Finding a crystal with a wanted Fermi velocity among crystals of two elements

Which of 12 crystals of two elements has a Fermi velocity of 6.03 ×10⁵ m/s, within 0.20 ×10⁵ m/s? To find out, I calculated the Fermi velocity of the candidates one at a time with PBEsol in the unnamed code. From earlier calculations, the volume per atom of every candidate is already known. The values are as follows.

| candidate | structure | volume per atom (Å³) |
|---|---|---|
| PaN | wurtzite | 17.797 |
| RhTe2 | CdI2 type | 23.356 |
| Nb3W | Fm-3m | 16.934 |
| NbMo3 | Cmmm | 15.811 |
| MoSb | WC type | 19.256 |
| AgMo3 | Cu3Au type | 15.374 |
| RuW3 | Cu3Au type | 15.232 |
| SiSn | rock salt | 21.690 |
| AgW3 | Cmmm | 15.905 |
| NbO2 | fluorite | 10.078 |
| AlMo3 | Immm | 15.101 |
| Al3Mo | Cu3Au type | 14.904 |

Earlier results for crystals of two elements show that those with a larger volume per atom mostly have a higher Fermi velocity. I used this to guide the choice of candidates.

1. Starting with NbMo3, I obtained a Fermi velocity of 7.16 ×10⁵ m/s.
2. As the value was too high, I moved to Al3Mo, whose volume per atom of 14.904 Å³ is smaller. It gave 3.90 ×10⁵ m/s.
3. On a straight line through the two latest results, the target corresponds to a volume per atom of about 15.497 Å³. Among the remaining crystals, AgMo3 is closest at 15.374 Å³. It gave 6.33 ×10⁵ m/s.
4. Since this exceeds the target, I turned to a crystal with a smaller volume per atom, namely AlMo3 (15.101 Å³), and obtained 3.88 ×10⁵ m/s.
5. As the value was too low, I moved to RuW3, whose volume per atom of 15.232 Å³ is larger. It gave 5.93 ×10⁵ m/s.

The search can stop here, as this crystal matches the target value, 6.03 ×10⁵ m/s.